## The volume per atom of Li5Sb (R32) as a function of biaxial strain in the (0001) plane

At which biaxial strain in the (0001) plane does the volume per atom of Li5Sb (R32) reach 18.98 Å³, within 0.04 Å³? This is answered here by calculations with PBE in SIESTA 5.4.2. For reference, the available settings are -0.8, 0, +0.8 and +1.6 %, and no others.

The search starts at 0 %, with a result of 18.49 Å³.

So far the result is too low, and stretching a crystal usually gives it more volume. The search therefore continues with +1.6 %, and the value becomes 19.01 Å³.

This lies within the tolerance, so the search ends after two runs.

An interpolation between the runs places an exact value of 18.98 Å³ at roughly +1.508 %.